## Finding the pressure that gives PbS (rock salt) a target melting point

Runs with r2SCAN in VASP 6.6.1 are used to find the pressure at which the melting point of PbS (rock salt) equals 1574 K within 9 K. Melting was simulated with a machine-learned potential, and the result corrected to r2SCAN. Calculations are available only at the following settings: 0, 1, 2 and 3 GPa.

Starting at 1 GPa, the run gives 1546 K. The value is below the target, but the direction is not yet known, so we try 0 GPa. This gives 1328 K. Reversing direction, the run at 2 GPa gives 1568 K. That falls within the tolerance, which ends the search. It took three runs in total.